For LaAlO3 (cubic perovskite), I want to know at which share of Al replaced by Fe the density equals 6.873 g/cm³ to within 0.030 g/cm³. I run VASP with PBE at a series of settings to find out. I have set up calculations at 0, 25, 50, 75 and 100 % only. Settings between these values are not possible.

My first calculation was at 100 %. The result is 6.961 g/cm³. Since the first value, taken at one end of the available settings, was too high, the remaining candidates all lie on a single side. Next comes 50 %, and it gives 6.799 g/cm³.

Drawing a straight line through the last two results, I estimate the target at roughly 73 %. I ran the closest available setting, 75 %, and got 6.812 g/cm³. The results for 75 % and 100 %, two neighbouring settings, bracket the target of 6.873 g/cm³, but both are outside the tolerance, so the search ends without a match. My closest result is 6.812 g/cm³, for 75 %. A straight line between the two results meets the target at about 85 %.

I have collected every run mentioned above in the following table, in the order in which I made them.

| share replaced (%) | density (g/cm³) |
|---|---|
| 100 | 6.961 |
| 50 | 6.799 |
| 75 | 6.812 |